The aim here is to find, among 13 crystals of space group P6/mmm, one with an elastic constant C11 of 170.37 GPa to within 4.00 GPa. Each candidate gets its own PET-OMat-S calculation in UPET 0.3.1, one after the other. The table below collects the formation energy of each candidate, taken from earlier calculations.

| candidate | formation energy (eV/atom) |
|---|---|
| CaHfPd10 | -0.296 |
| GdPt5 | -0.689 |
| LuCu5 | -0.189 |
| TiFe6Si6 | -0.463 |
| ThCo2 | -0.231 |
| Hf4Tl3 | 0.197 |
| YPd4B | -0.630 |
| LuPt5 | -0.650 |
| ZrCo6Si6 | -0.598 |
| PrCu3C2 | 0.632 |
| ThV2H2 | 0.041 |
| BaZrNi10 | -0.045 |
| LaYGa4Rh6 | -0.782 |

Among crystals of space group P6/mmm, a higher formation energy has mostly gone with a lower elastic constant C11 in earlier results, so that is our guide here.

1. We began with ThCo2, whose elastic constant C11 comes out at 183.23 GPa.
2. Too high. Going to a higher formation energy, we tried LuCu5 (-0.189 eV/atom) and got 172.35 GPa.

This crystal meets the target of 170.37 GPa, which completes the search.